**Search among crystals that contain gallium for a target longitudinal speed of sound**

Among 13 crystals that contain gallium, the search looks for a longitudinal speed of sound of 6.438 km/s, allowing 0.100 km/s. Each candidate is calculated separately with SevenNet-l3i5+D3(BJ) in SevenNet. From earlier calculations, the mean nearest-neighbour distance is known for each candidate. The values are:

<table>
<tr><th>candidate</th><th>structure</th><th>mean nearest-neighbour distance (Å)</th></tr>
<tr><td>GaInSb2</td><td>P3m1</td><td>2.7027</td></tr>
<tr><td>ScGa2InO6</td><td>R3</td><td>1.9783</td></tr>
<tr><td>Sc8AlGaN10</td><td>R-3m</td><td>2.1940</td></tr>
<tr><td>Ga3In2As4N</td><td>R3m</td><td>2.3490</td></tr>
<tr><td>AlGaIn2O6</td><td>Cm</td><td>1.9562</td></tr>
<tr><td>Ga3InN4</td><td>P-43m</td><td>1.9948</td></tr>
<tr><td>AlGa2InSbAs3</td><td>Cm</td><td>2.5128</td></tr>
<tr><td>AlGaCu2O4</td><td>P2/m</td><td>1.8841</td></tr>
<tr><td>AlGaAg2S4</td><td>I-4</td><td>2.3308</td></tr>
<tr><td>Al4GaAs4P</td><td>I-4</td><td>2.4073</td></tr>
<tr><td>Al2GaInO6</td><td>R3</td><td>1.9145</td></tr>
<tr><td>MgScGaO4</td><td>R3m</td><td>1.9763</td></tr>
<tr><td>Mg2AlGa3O8</td><td>R-3m</td><td>1.9585</td></tr>
</table>

For crystals that contain gallium, earlier results link a larger mean nearest-neighbour distance to a lower longitudinal speed of sound in most cases. Candidates are chosen with this in mind. For Ga3In2As4N, the first candidate, the longitudinal speed of sound is 3.998 km/s. The result falls short of the target. Next comes Mg2AlGa3O8, whose mean nearest-neighbour distance is smaller at 1.9585 Å. Result: 7.617 km/s. Fitting a straight line to the last two points places the target near a mean nearest-neighbour distance of 2.0857 Å. Ga3InN4, with 1.9948 Å, is nearest among those left and yields 6.505 km/s. This crystal is the one sought, and the search stops after three runs.